We search 11 crystals that contain cadmium for an elastic constant C13 of 49 GPa, within 2 GPa, with one MACE-MPA-0 calculation in MACE per candidate.

The formation energy of each candidate, known from earlier calculations, is listed below.

\begin{tabular}{lrr}
\hline
candidate & structure & formation energy (eV/atom) \\
\hline
CaLa2CdAg4 & P4/mmm & -0.295 \\
CdHgTeS & P-4m2 & -0.331 \\
CdPbTeSe & P3m1 & -0.407 \\
MgCdO2 & R3m & -1.906 \\
Cd5HgTe6 & P3m1 & -0.442 \\
MgCdGe2O6 & R3 & -1.923 \\
Mg2Cd2TeS3 & P3m1 & -0.942 \\
La2TlCdAg4 & P4/mmm & -0.291 \\
Zn4CdS5 & I-4m2 & -0.774 \\
TiCdPd2 & P4/mmm & -0.524 \\
Cd4SnS5 & R-3m & -0.486 \\
\hline
\end{tabular}

Since earlier results for crystals that contain cadmium show that a higher formation energy mostly goes with a lower elastic constant C13, the choice follows this trend.

For the first candidate, CdPbTeSe, the elastic constant C13 is 20 GPa. This is too low, so a crystal with a lower formation energy follows: Mg2Cd2TeS3 (-0.942 eV/atom), which gives 32 GPa. From the last two results, a straight line suggests a formation energy of about -1.700 eV/atom. MgCdO2, with -1.906 eV/atom, is nearest among the rest and gives 65 GPa. The search stopped without a match. A formation energy between -1.906 eV/atom and -0.942 eV/atom would be expected from the results and the guiding rule, but no candidate left to try falls in that range. The value closest to it was 65 GPa, obtained for MgCdO2.